# A target electron affinity among films that contain zirconium

The question is which of 9 films that contain zirconium has an electron affinity of 4.278 eV, within 0.080 eV. We calculate the electron affinity one candidate at a time, with AM05 in SIESTA. The crystal structures were relaxed beforehand with PBEsol. Before choosing, we list the band gap of each candidate, which earlier calculations have already provided.

```
candidate,crystal structure,film,band gap (eV)
ZrTiO4(001),C2/m,12.9 Å,3.00
ZrGeSO3(001),–,"10 Å, S at the surface",1.06
Zr2N2O(001),–,"8 Å, O at the surface",1.66
ZrGeSeO3(001),–,"10 Å, Se at the surface",0.30
ZrGeO4(001),–,"10 Å, O at the surface",3.74
BaCaZr2O6(100),Imm2,11.7 Å,3.79
ZrHfO4(100),Cmmm,10.2 Å,2.49
ZrS2(001),P2_1/c,12.4 Å,0.96
ZrO2(010),Pnma,3.4 Å,4.25
```

Among films that contain zirconium, a larger band gap has mostly gone with a smaller electron affinity in earlier results. We use this to decide which candidate to try.

The search begins with ZrGeSeO3(001), whose electron affinity turns out to be 4.420 eV. We are above the target, so we move to a larger band gap and take ZrS2(001) (0.96 eV). The result is 4.203 eV. So this is the crystal in question, and no further candidates need to be checked.